### Screening crystals that contain carbon for a target elastic constant C13

Using LDA in VASP, candidates from 15 crystals that contain carbon are calculated in turn to find an elastic constant C13 of 158.87 GPa, within 7.00 GPa. Known formation energy of the candidates, taken from earlier calculations:

| candidate | formation energy (eV/atom) |
|---|---|
| TiSiC2 (P3m1) | −0.099 |
| ZrMoCN (P3m1) | −0.930 |
| Si7PbC8 (P3m1) | 0.070 |
| HfTi2CN2 (P-3m1) | −1.793 |
| SiC (wurtzite) | −0.264 |
| WC (WC type) | −0.238 |
| TiSi3C4 (P3m1) | −0.158 |
| TaMoC2 (P-6m2) | −0.238 |
| SiC (P6_3mc) | −0.267 |
| NbW2CN2 (P-6m2) | −0.855 |
| Si2GeC (P-4m2) | 0.295 |
| Al2CS (P3m1) | −0.511 |
| Nb2Cr2CN (P4mm) | −0.717 |
| RbC8 (P6/mmm) | −0.057 |
| GePb2C (P-4m2) | 1.064 |

Earlier results for crystals that contain carbon show that those with a higher formation energy mostly have a lower elastic constant C13. This guides the choice.

The first candidate is SiC (wurtzite). Its elastic constant C13 comes out as 58.13 GPa.

Since the value is too low, ZrMoCN is tried next for its lower formation energy of −0.930 eV/atom. It gives 176.52 GPa.

The last two results give a linear estimate of about −0.831 eV/atom for the formation energy. Among the remaining crystals NbW2CN2 is closest, at −0.855 eV/atom. It gives 216.23 GPa.

Contrary to the rule of thumb, NbW2CN2 moved away from the target, so the formation energy is not all that matters. The search continues. Since the value is too high, Al2CS is tried next for its higher formation energy of −0.511 eV/atom. It gives 34.23 GPa.

Linear estimate from the last two results: a formation energy of about −0.747 eV/atom. Next is Nb2Cr2CN (−0.717 eV/atom), the closest left, with 159.56 GPa.

This is the crystal sought, and the search ends.